Among 13 crystals that contain iron, we search for one with a net spin moment per atom of 1.589 μB, within 0.080 μB. Candidates are calculated one at a time with r2SCAN in VASP 6.6.1. The underlying structures come from a prior relaxation with PBEsol. Earlier calculations give the density of states near the Fermi level of each candidate, listed below.

| candidate | structure | DOS within 0.2 eV of the Fermi level (states/eV per atom) |
|---|---|---|
| Fe2Co5Ni | P4/mmm | 0.9 |
| Fe4N | P-43m | 0.8 |
| FeGePb | Ima2 | 0.5 |
| Fe3CoNi3 | Cm | 0.8 |
| MnFeCoNi | P2/m | 0.8 |
| Mn5FeSn2 | Amm2 | 0.8 |
| GaIn2FeTe6 | P-6m2 | 0.4 |
| MnFe2Ni2Pt3 | Cmmm | 0.6 |
| ScFe2RuO6 | R3 | 0.3 |
| Fe2CoNi5 | Pmmm | 0.4 |
| FeCo | P2_1/m | 0.6 |
| Fe2CoPt | Cmcm | 0.6 |
| Fe7Co | P2/m | 0.5 |

For crystals that contain iron, earlier results show densities of states near the Fermi level and net spin moments per atom rising together in most cases, and the choice of candidates follows this.

The first candidate is Fe2Co5Ni, with a net spin moment per atom of 1.888 μB.

This is too high, so a crystal with a lower density of states near the Fermi level is next: Fe4N, at 0.8 states/eV per atom. It gives 1.894 μB.

The rule of thumb fails for Fe4N, whose result moved away from the target. So the density of states near the Fermi level alone does not determine the outcome. The search continues. To lower the result, MnFe2Ni2Pt3 is chosen for its lower density of states near the Fermi level of 0.6 states/eV per atom. It gives 1.635 μB.

This is within tolerance of the target, 1.589 μB, so this crystal is the one sought. The search took three runs.